## Identification of a crystal with a specified volume per atom among crystals that contain aluminium

This section describes a search among 16 crystals that contain aluminium for a volume per atom of 19.61 Å³, with a tolerance of 0.50 Å³. Calculations are performed with PBE in VASP, one candidate at a time.

For all candidates, the mean atomic mass is available in advance, as listed below.

| candidate | mean atomic mass (u) |
|---|---|
| AlAgO2 (P6_3/mmc) | 41.7 |
| Al3GaB2As5P (Cm) | 48.2 |
| Al4CuPd (P4/mmm) | 46.3 |
| Al2InAs2N (I-4m2) | 55.4 |
| AlBiO3 (R3c) | 56.8 |
| Al2Ga2SbAs3 (Cmm2) | 67.5 |
| YSc4Al2N7 (I4mm) | 30.1 |
| Sc4AlGaN6 (Pmmm) | 30.0 |
| Sc3Al2GaN6 (C2/m) | 28.5 |
| Al2GaAs2P (P3m1) | 50.8 |
| BaLaTiAlO6 (F-43m) | 44.7 |
| TmMnAl9 (P6_3/mmc) | 42.4 |
| AlGa2InP4 (P222) | 50.6 |
| HoZn4Al4Ni4 (I4/mmm) | 59.2 |
| Al4NiCu2Pt (Pmmm) | 61.1 |
| NbAl2C3 (Immm) | 30.5 |

The choice of candidates is guided by earlier results for crystals that contain aluminium, in which a higher mean atomic mass mostly goes with a larger volume per atom. The calculation of YSc4Al2N7 is carried out first and gives 11.38 Å³. The last result falls short of the target. A candidate with a higher mean atomic mass is therefore calculated: AlGa2InP4 (50.6 u), which yields 22.15 Å³. Drawing a straight line through the last two points, the target should sit near a mean atomic mass of 45.8 u. Al4CuPd is nearest among those left, with 46.3 u, and comes out at 17.04 Å³. From the last two results, a linear estimate points to a mean atomic mass of roughly 48.5 u. Among those left, Al3GaB2As5P is closest with 48.2 u. It returns 19.56 Å³. The target is thereby met within the tolerance, and this crystal is taken as the one looked for.